At which biaxial strain in the (100) plane does the volume per atom of BaSr2Ti3O9 (P4/mmm) reach 12.565 Å³, within 0.020 Å³? Calculations with rigid-ion Morse in LAMMPS 22 Jul 2025 answer this. Calculations are available only at the following settings: 0, +1, +2 and +3 %.

A first calculation at 0 % yields 12.325 Å³. The value so far is too low. Since stretching a crystal usually gives it more volume, the next setting lies on the side that corrects this, and it is +2 %. It gives 12.571 Å³. This is close enough to the target, and no further run is needed. For completeness, interpolation between the runs gives about +1.95 % for exactly 12.565 Å³.